Calculations with PBEsol in VASP 6.6.1 are used to find the biaxial strain in the (111) plane at which the volume per atom of ZnCu (CsCl type) matches 12.231 Å³, with a tolerance of 0.030 Å³. Runs were possible at -1.5, -0.75, 0, +0.75 and +1.5 % only, and the discussion below is confined to these settings.

The first calculation, at +0.75 %, gives 12.487 Å³. At 0 %, the calculation gives 12.362 Å³. This setting was selected because the preceding value was too high and because stretching a crystal usually gives it more volume.

A straight line through the last two results reaches the target at about -0.79 %. The nearest available setting is -0.75 %, which gives 12.238 Å³. As this value is within the tolerance of the target, the search is concluded, having required three runs in total.